At what pressure does the lattice parameter c of Sr2TiO4 (I4/mmm) come to 12.3968 Å, within 0.0200 Å? I answered this with PBE calculations in GPAW 26.7.0. Because the available runs cover just 0, 5, 10 and 15 GPa, the question can only be answered to the resolution of these settings.

I started at 0 GPa, which gives 12.6795 Å. It is known that pressure usually shortens the lattice parameters. As the result up to this point was too high, this pointed towards 5 GPa, which gave 12.5297 Å. A linear estimate from the last two runs puts the target at roughly 9.4 GPa, so the next run was at 10 GPa, the closest setting available. It gives 12.4025 Å. The result is within the tolerance of the target, so the search finished after three runs.